At what biaxial strain in the (001) plane does the density of Ni3Sn2Sb2 (Cm) reach 8.91 g/cm³, within 0.01 g/cm³? We answer this with calculations using PBEsol in VASP 6.6.1. Only the following settings are available for runs: -2.4, -1.6, -0.8 and 0 %.

The first run, at 0 %, gives 8.77 g/cm³. The value so far is too low. Since stretching a crystal usually lowers its density, the next setting should be -0.8 %. The run at -0.8 % gives 8.85 g/cm³. The linear estimate from the last two runs is about -1.40 %. The nearest setting we can use is -1.6 %, and it yields 8.91 g/cm³. This result is close enough to the target of 8.91 g/cm³, and we stop here after three runs.